### Determination of the biaxial strain in the (0001) plane that yields a prescribed minimum direct gap in GaInP2 (R3m)

Calculations with HSE06@PBE in GPAW 26.7.0 are used to find the biaxial strain in the (0001) plane for which GaInP2 (R3m) attains a minimum direct gap of 1.09 eV, to within 0.01 eV. The geometries used here had been obtained beforehand by relaxation with PBE. The settings considered here are restricted to -0.75, 0, +0.75 and +1.5 %.

Starting at +0.75 %, the calculation gives 1.17 eV. Since the value is too high and the direction of change is not yet known, a second calculation is carried out at 0 %, yielding 1.24 eV. A straight line through the last two runs reaches the target at about +1.61 %. The nearest available setting, +1.5 %, gives 1.09 eV. This lies within the tolerance, and the search was concluded after three runs.